Using HSE06 in VASP, we search for the biaxial strain in its plane that gives GeSe2 (single layer) a band gap of 0.733 eV, within a tolerance of 0.007 eV. Before these calculations, the crystal structures were relaxed with a different method, r2SCAN. In this set of calculations, runs are possible at 0, +0.8, +1.6 and +3.2 % and nowhere in between.

Starting at +0.8 %, we obtain 0.635 eV.

That is too low, and one run cannot tell us which way to go, so we try +1.6 % next. It gives 0.670 eV.

From a linear estimate, the target should lie near +3.04 %. The closest setting available is +3.2 %, giving 0.736 eV.

This is within the tolerance, and no further runs are needed.